Locating the target Debye temperature in a screen of crystals that contain lead

This report tracks a search among 8 crystals that contain lead for a Debye temperature of 138.5 K within 2.0 K, using EAM in LAMMPS, one candidate per run.

For each candidate, the mean nearest-neighbour distance from earlier calculations is listed below.

| candidate | structure | mean nearest-neighbour distance (Å) |
|---|---|---|
| Ag3Pb | Cu3Au type | 3.06 |
| Al3Pb | Cu3Au type | 3.12 |
| AlPb3 | Cu3Au type | 3.38 |
| AgPb | P4/nmm | 2.98 |
| Cu3Pb | R-3m | 2.60 |
| Al2Pb | CdI2 type | 2.92 |
| Au3Pb | Cu3Au type | 3.05 |
| Cu2Pb | I4/mmm | 2.71 |

Among crystals that contain lead, a larger mean nearest-neighbour distance has mostly gone with a lower Debye temperature in earlier results, and the choice follows this.

Starting with AlPb3, we obtain a Debye temperature of 131.4 K. This is too low, so next is a crystal with a smaller mean nearest-neighbour distance: Al3Pb, with 3.12 Å. It gives 139.5 K. This crystal fits the target within tolerance, so the search stops here.